The question: at which share of Te replaced by Se does the mean nearest-neighbour distance of GeSnTe2 (Cm) reach 2.7536 Å, within 0.0040 Å? We answer it with r2SCAN calculations in VASP. Only 0, 25, 50, 75 and 100 % can be used as settings.

Starting at 75 % gives 2.7440 Å. This is too low. One run does not show which way to go. So a second run is made at 25 %. It gives 2.8487 Å. The target lies between the results at 25 % and 75 %. So the next run is at 50 %, between the two. It gives 2.7532 Å. The tolerance is met, and no further run is needed.